**Locating the strain along [111] under uniaxial stress at which ZnTe (zinc blende) reaches the wanted uniaxial stress**

Goal: find the strain along [111] under uniaxial stress at which the uniaxial stress of ZnTe (zinc blende) reaches 1.236 GPa, within 0.100 GPa. We run LDA calculations in SIESTA. The setup allows runs at -1.6, -0.8, +0.8 and +1.6 % and at no other settings.

We start at −0.8 % and get −0.578 GPa. The current value is too low. Because more stretching needs more tensile stress, the search continues with +1.6 % and gets 1.169 GPa. That is within the tolerance. The search takes two runs in total.